The question: at which biaxial strain in the (10-10) plane does the in-plane stress of SiC (P3m1) reach 5.94 GPa, within 1.00 GPa? We answer it with PET-MAD-S 1.6 calculations in UPET 0.3.1. Only -2.4, -1.2, +1.2 and +2.4 % can be used as settings.

The first run is at -2.4 %. It gives -13.24 GPa.

The value so far is too low. Since more stretching needs more tensile stress, the next setting is +1.2 %. It gives 5.73 GPa. This meets the target of 5.94 GPa. The search took two runs.